To settle which share of P replaced by C yields a lattice parameter c of 5.4565 Å for TaNbP2 (Pmm2), within 0.0200 Å, a series of PBEsol calculations was run in SIESTA. Because runs can only be performed at 0, 12.5, 62.5, 87.5 and 100 %, the question comes down to choosing among these settings.

The search begins at 87.5 %, where the result is 5.3211 Å. That is too low, but a single run does not reveal which way to go, so a second run follows at 100 %. It gives 5.2428 Å. Fitting a straight line to the last two points puts the target near 66 %. At 62.5 %, the nearest setting available, the result is 5.4493 Å. This is within the tolerance of the target value, so no further runs are needed.